The strain along [1-100] under uniaxial stress at which the mean nearest-neighbour distance of MoN (NiAs type) reaches 2.1585 Å, within 0.0010 Å, was determined by calculations with PBE in the unnamed plane-wave code. The answer has to be looked for among -4.5, -3, -1.5 and 0 %, since runs are possible at these settings only.

The first run, at 0 %, gave 2.1784 Å. Because the result so far was too high and stretching a crystal usually moves its atoms apart, -1.5 % was chosen next. It gave 2.1715 Å. A straight line through the last two results gives about -4.3 % for the target. The nearest available setting is -4.5 %, which gave 2.1591 Å. The tolerance is met by this value, so the search was concluded.

The table below gives every run mentioned above, in the sequence in which it was carried out.

| strain (%) | mean nearest-neighbour distance (Å) |
|---|---|
| 0 | 2.1784 |
| -1.5 | 2.1715 |
| -4.5 | 2.1591 |